This section determines the share of Ga replaced by Al for which Ga6PN5 (Cm) attains a density of 3.280 g/cm³, to within 0.090 g/cm³, using SevenNet-l3i5 calculations in SevenNet 0.13.0. Runs can be carried out only at 0, 33.3, 50, 83.3 and 100 %, so the answer has to be found among these settings.

The initial run is made at 50 % and gives 4.378 g/cm³. The value lies above the target. Since one run alone does not indicate the direction to take, a second calculation is done at 83.3 %, which gives 3.514 g/cm³.

By a linear estimate from the two most recent runs, the target lies at about 92 %. The calculation at the nearest available setting, 100 %, gives 3.069 g/cm³. No available setting meets the target. The neighbouring settings 83.3 % and 100 % give results on either side of 3.280 g/cm³, but both lie outside the tolerance. Of the two, 100 % comes closer, with 3.069 g/cm³, and a linear interpolation between them places the target at about 92 %.